The aim is to find the pressure at which YRh (CsCl type) attains a volume per atom of 19.0 Å³ (tolerance 0.1 Å³). Calculations with PBE in VASP are used to answer this. Results can be obtained at 0, 2, 4 and 8 GPa. Intermediate or additional settings are not available.

Starting at 0 GPa, the value obtained is 20.2 Å³. At this stage the result is too high. It is known that pressure lowers the volume per atom. The search therefore moves to 2 GPa, where the value is 19.9 Å³.

On a linear estimate from the last two runs, about 8.0 GPa is required. The run at 8 GPa, closest to this, gives 19.0 Å³. The target is thereby reached within the tolerance, which ends the search after a total of three runs.